The question here is at which biaxial strain in the (0001) plane the in-plane stress of Rb4PdPtC4 (P-3m1) reaches 1.36 GPa, within 0.20 GPa, and we answer it with PBEsol calculations in VASP. Keep in mind, though, that runs are possible at -3, -1.5, +1.5 and +3 % and nowhere in between.

Our opening run at −1.5 % yields −0.89 GPa. What we have so far is too low. Physics helps here: more stretching needs more tensile stress. Following that, the next setting is +1.5 %, and it gives 0.76 GPa. Following a straight line through the last two results lands us near +2.6 %. Running at the closest setting, +3 %, we get 1.40 GPa. This lands close enough to 1.36 GPa, so we are done after three runs.